Which biaxial strain in the (001) plane gives Ge2CSO (Cc) the wanted density

Using PBE in VASP, I searched for the biaxial strain in the (001) plane at which Ge2CSO (Cc) has a density of 3.855 g/cm³, to within 0.010 g/cm³. The available runs cover -1.5, -0.75, 0, +0.75 and +1.5 % and nothing in between.

The first run, at 0 %, gives 3.748 g/cm³. At this point the value was too low, and it is known that stretching a crystal usually lowers its density. Following that, I tried -0.75 %, which gave 3.798 g/cm³. From a straight line through the last two runs I expect the target near -1.61 %, so I go to -1.5 %, the closest available. The result is 3.850 g/cm³. This lies close enough to the target of 3.855 g/cm³, and I stopped after three runs.